# A target density of states near the Fermi level among crystals of space group C222

We have 9 crystals of space group C222 and want one whose density of states near the Fermi level is 0.318 states/eV per atom, plus or minus 0.008 states/eV per atom. One candidate at a time, we calculate it with PBE in Quantum ESPRESSO 7.5. From earlier calculations, we already know the volume per atom of each candidate:

```
candidate  volume per atom (Å³)
In2SbAs                  25.884
HfTa2Si6                 15.123
ZrTa2Si6                 15.238
NiAuSn8                  24.951
CuPdSn8                  24.714
Ti2NbSi6                 14.367
AuPdSn8                  25.526
TiTa2Si6                 14.497
HfV2O6                   20.712
```

The choice is guided by earlier results for crystals of space group C222, in which a larger volume per atom mostly came with a higher density of states near the Fermi level.

The first candidate is HfV2O6, which gives 0.243 states/eV per atom.

Since that's too low, we look for a larger volume per atom. For NiAuSn8 the volume per atom is 24.951 Å³, and the result is 0.424 states/eV per atom.

Too high. We go to a smaller volume per atom and take CuPdSn8, whose volume per atom is 24.714 Å³. That gives 0.423 states/eV per atom.

So where does that leave us? Going by the results so far and the rule we used to steer the search, the crystal we want should have a volume per atom somewhere between 20.712 Å³ and 24.714 Å³. None of the candidates we haven't tried yet falls in that window. The closest we got was HfV2O6, at 0.243 states/eV per atom, so after three runs this is where the search ends without a match.